## Identification of a crystal with a given density among crystals of space group P4/mmm that contain cobalt

For 12 crystals of space group P4/mmm that contain cobalt, the density is not yet known. The crystal that reaches 9.96 g/cm³, within 0.40 g/cm³, is located by calculating the candidates successively with PBE in VASP.

The candidates, together with their known mean atomic mass, are as follows:

```
candidate    mean atomic mass (u)
Co2IrRu                     102.8
Co7Cu                        59.5
Co2Si5                       36.9
CoNiIr2Ru4                  113.3
Zn2CoMo                      71.4
Al6Co2Pt                     52.8
TaCo2Ir                     122.8
Mg2Co2N                      36.1
CoPdSi2                      55.4
Ti2Ta2NbCo5                  84.5
Al4Co2NiRh                   48.4
Al2CoCuRu2                   63.1
```

Within crystals of space group P4/mmm that contain cobalt, earlier calculations show that a higher density mostly accompanies a higher mean atomic mass. Candidates are chosen with this in mind.

1. The first calculation concerns Zn2CoMo, and the result is 8.67 g/cm³.
2. A higher mean atomic mass is called for, as the last value was too low. For Ti2Ta2NbCo5, with a mean atomic mass of 84.5 u, the calculation gives 10.23 g/cm³.

This crystal is the one sought, and the search concludes after two runs.